Among 12 crystals that contain cadmium, we search for one with a band gap of 1.368 eV, within 0.060 eV. Candidates are calculated one at a time with LDA in SIESTA. From earlier calculations, the candidates have the following mean nearest-neighbour distances.

```
candidate,structure,mean nearest-neighbour distance (Å)
Cd4SnTe2S3,I4mm,2.67
AlInCdO4,Imma,1.99
Zn2Cd2Te3Se,R3m,2.60
CdHgTeSe,R3m,2.68
CdHgSeS,I-4m2,2.55
Ba2CdTeS6,I4/m,2.66
Zn4CdSe2S3,R3m,2.36
ZnCd3Se4,P-43m,2.51
ZnCd2Se3,P3m1,2.50
CdTe,zinc blende,2.78
CdAl2O4,spinel,1.95
Zn2CdHg3Te6,Cm,2.70
```

Among crystals that contain cadmium, a larger mean nearest-neighbour distance has mostly gone with a smaller band gap in earlier results. The search uses this as a guide.

We start with ZnCd2Se3, which gives 0.638 eV. To raise the result, Zn4CdSe2S3 is chosen for its smaller mean nearest-neighbour distance of 2.36 Å. It gives 1.387 eV. The result meets the target of 1.368 eV within tolerance, and the search ends with this crystal after two runs.